Target for SrO (rock salt): density of 8.736 g/cm³, tolerance 0.300 g/cm³. The setting varied is share of Sr replaced by Pb. Calculations use WC in SIESTA 5.4.2. Only 0, 25, 50, 75 and 100 % are open for calculation.

At 0 % the result is 5.098 g/cm³. Starting at an end of the range gave a value that was too low. That leaves settings on one side only. The next run uses 50 % and gives 7.875 g/cm³. The last two runs put the target at about 66 % on a straight line. The closest setting, 75 %, gives 9.207 g/cm³. The search ends without a match. The target of 8.736 g/cm³ falls between the results for 50 % and 75 %, two neighbouring settings, and both miss the tolerance. 75 % comes closest, with 9.207 g/cm³. Linear interpolation puts the target near 66 %.